At what biaxial strain in the (001) plane does the density of Pt8Si3Ge (P2/m) come to 15.15 g/cm³, within 0.01 g/cm³? Calculations with PET-OMAD-S in UPET answer this. The available settings are limited to -0.5, 0, +0.5 and +1 %.

The first calculation is done at 0 %. It comes out at 15.28 g/cm³. Our current value is too high, and stretching a crystal usually lowers its density. The search therefore moves to +1 %, which gives 15.15 g/cm³. The result is close enough to the target, so we are done after two runs.